Our question is at what pressure the maximum zone-centre phonon frequency without LO shift of LaAlO3 (cubic perovskite) reaches 671 cm⁻¹, allowing a tolerance of 4 cm⁻¹. To answer it, we run calculations with PBE in GPAW. Only 0, 3, 6, 9 and 12 GPa are available as settings for the runs, and any answer must be chosen from among them.

Our first calculation, at 0 GPa, yields 648 cm⁻¹.

Since the first run sat at the edge of the available settings and its value was too low, all remaining candidates lie on one side. Of these, 6 GPa comes next, and it gives 687 cm⁻¹.

A straight line through the last two runs reaches the target at about 3.5 GPa. The nearest setting available is 3 GPa, and it gives 668 cm⁻¹.

That result is close enough to the target, 671 cm⁻¹, and the search ends after three runs.